At what biaxial strain in the (001) plane does the volume per atom of GaIn2As3 (Imm2) reach 28.032 Å³, to within 0.040 Å³? We answer this with calculations using PBE in GPAW. The choice is restricted to -1, 0, +1 and +2 %, since these are the only settings at which a run can be made.

Our first calculation is made at +1 %. It gives 27.770 Å³. So far the value is too low. Physics gives a clear hint here: stretching a crystal usually gives it more volume. Following that hint, we move to +2 % and obtain 28.032 Å³. This meets the tolerance, and no further runs are needed.